# Search among crystals that contain phosphorus for a target formation energy

To find which of 9 crystals that contain phosphorus reaches a formation energy of -0.673 eV/atom within 0.020 eV/atom, we ran MACE-MPA-0 calculations in MACE 0.3.16, one candidate at a time.

Values of volume per atom for all candidates were available from earlier calculations:

| candidate | structure | volume per atom (Å³) |
|---|---|---|
| Ti3CuAgP6TeO24 | R3 | 13.57 |
| Ga3As2P | Cc | 22.63 |
| Na6SbPS8 | P-4 | 23.07 |
| AlBP2 | R3m | 16.06 |
| GaIn2P3 | C222_1 | 24.69 |
| Rh2P | antifluorite | 14.03 |
| LiAlPI | P6_3mc | 26.94 |
| SnPS3 | P2_1/c | 24.68 |
| Sc2Ga2P3N | I4/mmm | 16.48 |

Among crystals that contain phosphorus, a larger volume per atom had mostly gone with a higher formation energy in earlier results, and we chose candidates accordingly. We started with GaIn2P3, which gave -0.286 eV/atom. The value was above the target. We moved to a smaller volume per atom and took Ga3As2P (22.63 Å³), which gave -0.385 eV/atom. A straight line through the last two results put the target at a volume per atom of about 16.64 Å³. The nearest remaining candidate was Sc2Ga2P3N (16.48 Å³), which gave -0.683 eV/atom. So this was the crystal in question, found after three runs.